### Picking a crystal from the films that contain zinc by its surface energy

I am searching 11 films that contain zinc for a surface energy of 0.666 J/m², within 0.040 J/m², calculating one candidate at a time with PET-OMat-S+D3(BJ) in UPET. Earlier calculations give the following mean nearest-neighbour distances for the candidates:

| candidate | crystal structure | film | mean nearest-neighbour distance (Å) |
|---|---|---|---|
| ZnHg2SeS2(11-20) | P3m1 | 8.3 Å | 2.4366 |
| Zn3CdSe2S2(11-20) | P3m1 | 8.0 Å | 2.3706 |
| ZnSnSb2(110) | I-42d | 6.8 Å | 2.6989 |
| ZnTe(11-20) | wurtzite | 6.4 Å | 2.6016 |
| ZnHg2TeS2(100) | Imm2 | 8.6 Å | 2.4217 |
| ZnO(110) | zinc blende | 8.2 Å | 1.9414 |
| MgZnO2(010) | Cm | 8.1 Å | 1.9351 |
| ZnCd3Te2Se2(11-20) | P3m1 | 11.1 Å | 2.6243 |
| MgZnSe2(11-20) | P3m1 | 4.1 Å | 2.4309 |
| LaZnSbO(100) | P4/nmm | 4.2 Å | 2.4434 |
| ZnS(110) | zinc blende | 17.1 Å | 2.3055 |

Previous results for films that contain zinc link a larger mean nearest-neighbour distance with a lower surface energy in most cases, and I choose the next candidate with that in mind.

The first candidate is ZnHg2TeS2(100), and its surface energy comes out as 0.357 J/m². That falls short, so I went to a smaller mean nearest-neighbour distance with ZnS(110) (2.3055 Å): 0.690 J/m². This is within tolerance, so the search ends here after two runs.